I wanted the pressure at which KAg2PS4 (I-42m) has a mean nearest-neighbour distance of 2.299 Å, to within 0.002 Å. To find it, I ran PBEsol in VASP. The only settings available for runs are 0, 2, 4 and 6 GPa.

I started at 0 GPa, which gives 2.313 Å. The result so far is too high. Since pressure usually brings the atoms closer together, I moved to 4 GPa, which gives 2.285 Å. Drawing a straight line through the last two results puts the target near 2.0 GPa. So next is 2 GPa, giving 2.298 Å. That is close enough to 2.299 Å, so I ended the search here.

Below is the full list of runs, in the same order as I carried them out.

| pressure (GPa) | mean nearest-neighbour distance (Å) |
|---|---|
| 0 | 2.313 |
| 4 | 2.285 |
| 2 | 2.298 |